The task is to find, among 8 crystals that contain oxygen, one with a band gap of 2.24 eV, within 0.09 eV. Candidates are calculated one by one with PBE in the unnamed code. The table gives the mean atomic mass, known for all candidates.

```
candidate	mean atomic mass (u)
Al3BiO3 (P6_3/m)	48
MgO (CsCl type)	20
Zr2VP2O (P4/mmm)	52
AlO (P-3m1)	21
Mg2SO (P-4m2)	24
LaHfO (P-3m1)	111
In2TeO2 (P4/mmm)	78
GeO2 (P3_121)	35
```

Earlier data on crystals that contain oxygen help here. Those with a higher mean atomic mass tend to have a smaller band gap. So the mean atomic mass points to the next candidate.

The first candidate is In2TeO2. Its band gap comes out at 0.00 eV. The last result is too low. So a crystal with a lower mean atomic mass is next: AlO, with 21 u. It gives 1.09 eV. Too low. Next comes a crystal with a lower mean atomic mass, MgO (20 u). Result: 2.27 eV. The tolerance is met, so this is the crystal we wanted.